This search looks for the pressure at which the mean nearest-neighbour distance of Y3AlO6 (R3) equals 1.9909 Å, with a tolerance of 0.0030 Å. The calculations are done with r2SCAN in VASP. Results can be obtained at 0, 3, 6, 9 and 12 GPa, but not at intermediate settings.

Starting at 0 GPa, the calculation returns 2.0319 Å. The value so far is too high. Since pressure usually brings the atoms closer together, the next setting is 6 GPa. It gives 2.0050 Å.

A linear estimate from the last two results puts the target near 9.1 GPa. The closest setting available, 9 GPa, gives 1.9927 Å. The search ends here, after three runs. The result is within the tolerance.

For reference, the runs are tabulated below in the sequence in which they were carried out.

| pressure (GPa) | mean nearest-neighbour distance (Å) |
|---|---|
| 0 | 2.0319 |
| 6 | 2.0050 |
| 9 | 1.9927 |